### Screening films with (010) faces for a target minimum direct gap

This section searches 13 films with (010) faces for one with a minimum direct gap of 2.9 eV, within 0.2 eV, calculating one candidate at a time with r2SCAN in VASP. From earlier calculations, the mean nearest-neighbour distance of every candidate is already known, as listed below.

```
candidate        crystal structure    film  mean nearest-neighbour distance (Å)
CaF2(010)                   Pmc2_1  12.5 Å                                2.247
Ga3InAs2P2(010)                 Cm  10.0 Å                                2.389
Cd4TeSeS2(010)                  Cm  10.7 Å                                2.567
Al4AsP3(010)                    Cm   9.8 Å                                2.349
Al3InN4(010)                    Cm   4.8 Å                                1.857
YNbO4(010)                    Imm2   6.6 Å                                1.931
Ga2InAs3(010)               Cmc2_1   7.1 Å                                2.444
KSb2(010)                     C2/m   8.4 Å                                3.050
TiO2(010)                     Pbca  13.8 Å                                1.874
CdSb(010)                     Pbca  12.4 Å                                2.807
AlB2N3(010)                     Cc   4.0 Å                                1.471
BaSnS2(010)                 P2_1/c   6.2 Å                                2.678
BaAg2SnS4(010)                I222   3.6 Å                                2.481
```

In earlier results for films with (010) faces, those with a larger mean nearest-neighbour distance were mostly the ones with a smaller minimum direct gap. This is used to pick the next candidate.

Starting with Al3InN4(010), the calculation gives 1.5 eV.

This is too low, so a crystal with a smaller mean nearest-neighbour distance comes next: AlB2N3(010), whose mean nearest-neighbour distance is 1.471 Å. It gives 3.0 eV.

Since the result falls within the tolerance of the target, this crystal is the answer and the search ends.